### Which of the crystals that contain sulfur has the wanted transverse speed of sound

The question here is which of 11 crystals that contain sulfur has a transverse speed of sound of 1.2 km/s, within 0.1 km/s. The transverse speed of sound is calculated with SevenNet-0 in SevenNet, one candidate at a time. Before the search, we already know the mean atomic mass of each candidate, as listed below.

```
candidate   structure  mean atomic mass (u)
Li2Ga2Se3S         C2                    53
K2Al2SO3         R-3m                    27
CdSiCS           P3m1                    46
K2Al2TeSO2       Pmm2                    40
Cd7Te4Se2S         Cm                   106
Pb4SeS3         Pm-3m                   125
Cd6SeS5          P3m1                    76
Li2Ga2SeS3         C2                    41
MgHg2Te2S        Imm2                   119
Rb2Co3S4         Fmmm                    53
NiS         rock salt                    45
```

The choice is guided by what earlier results show for crystals that contain sulfur: where the mean atomic mass is higher, the transverse speed of sound is mostly lower.

The first candidate is Rb2Co3S4, whose transverse speed of sound comes out at 1.5 km/s. Since the result exceeds the target, the next choice is Cd7Te4Se2S, whose mean atomic mass of 106 u is higher. It yields 1.4 km/s. The value is too high, which points to a higher mean atomic mass. The next choice, MgHg2Te2S at 119 u, yields 1.3 km/s. This is the crystal we were looking for, and the search ends here.